How to tune the mean nearest-neighbour distance of Ta2O5 (Cmmm) through the biaxial strain in the (001) plane

Our goal is a mean nearest-neighbour distance of 1.942 Å for Ta2O5 (Cmmm), within 0.001 Å, and the setting we can change is the biaxial strain in the (001) plane. We find it by running r2SCAN calculations in the unnamed code. Before we look for an answer, keep in mind that calculations can only be run at a fixed set of settings, namely 0, +0.75, +1.5 and +2.25 %.

The search starts at +2.25 %, where the result is 1.957 Å. The value so far is too high. We know that stretching a crystal usually moves its atoms apart, so the next setting should lie on the side this points to. We try +1.5 %, which gives 1.952 Å. If we draw a straight line through the last two results, it meets the target at roughly 0.00 %. We take the closest available setting, 0 %, and get 1.933 Å. A linear estimate from the last two runs puts the target at about +0.71 %. The nearest setting we can use is +0.75 %, which gives 1.942 Å. That result lies within the tolerance, and we can stop here. The search took four runs.